Problem: for CuPd5As2P2 (Fmm2), which biaxial strain in the (010) plane brings the in-plane stress to 1.52 GPa within 0.06 GPa? Each trial is a PBEsol calculation in VASP 6.6.1. The search is restricted to -2.4, -1.2, +1.2 and +2.4 %, since no other settings can be run.

A first run at -1.2 % yields -1.77 GPa. Because more stretching needs more tensile stress, a result that is too low calls for +2.4 % next. It gives 1.53 GPa.

This lies within the tolerance, so the search ends after two runs. Between the runs, an interpolation puts exactly 1.52 GPa at about +2.39 %.